### Finding a crystal with a given minimum direct gap among crystals that contain zinc

One candidate at a time, the minimum direct gap is calculated with LDA in VASP 6.6.1 until one of 13 crystals that contain zinc gives 1.83 eV within 0.07 eV.

Candidates and their formation energy from prior calculations:

```
candidate    structure  formation energy (eV/atom)
Zn3BeHg3S7         R3m                      -0.586
ZnAlGaS4           I-4                      -0.975
Zn4CdTe5         I-4m2                      -0.378
Mg3Zn3P4         P-43m                      -0.274
MgZn2CdO4           Pm                      -1.891
Zn4Si3GeSb8        P-4                       0.050
ZnTe          wurtzite                      -0.387
Zn2Cd2SeS3        Pmm2                      -0.718
Zn2TeSe           P3m1                      -0.493
ZnCdHgTe3         Imm2                      -0.281
MgZnO2            Cmmm                      -2.327
MgZn2O3           Imm2                      -2.140
Zn5CdO6             Cm                      -1.608
```

For crystals that contain zinc, formation energy and minimum direct gap have mostly moved in opposite directions in earlier results: a higher formation energy, a smaller minimum direct gap. Candidates are picked accordingly. The first candidate, MgZnO2, gives 2.07 eV. Since the value is above the target, MgZn2CdO4 follows, with its higher formation energy of -1.891 eV/atom. It gives 0.71 eV. A linear estimate through the last two points gives a formation energy of about -2.250 eV/atom. Candidate MgZn2O3 (-2.140 eV/atom) is nearest and gives 1.52 eV. Search ended without a match after three runs. From the results so far and the search rule, the wanted crystal should have a formation energy between -2.327 eV/atom and -2.140 eV/atom, but no untried candidate falls in that range. Closest result: MgZnO2, at 2.07 eV.